For CdHgTeS (R3m) we ask which biaxial strain in the (0001) plane gives a volume per atom of 31.1 Å³ within 0.1 Å³. The answer comes from a series of PBE calculations carried out in CP2K. The available settings are -3, -1.5, 0, +1.5 and +3 %, and no others can be used for a run.

We start at +3 % and obtain 32.9 Å³.

At this point the value is too high. Recall that stretching a crystal usually gives it more volume. Following this, we move to 0 %, which gives 31.7 Å³.

From the last two runs, a straight line suggests −1.5 %. We take the nearest available setting, −1.5 %, and obtain 31.1 Å³.

With this, we are within the tolerance of the target, and no further runs are needed.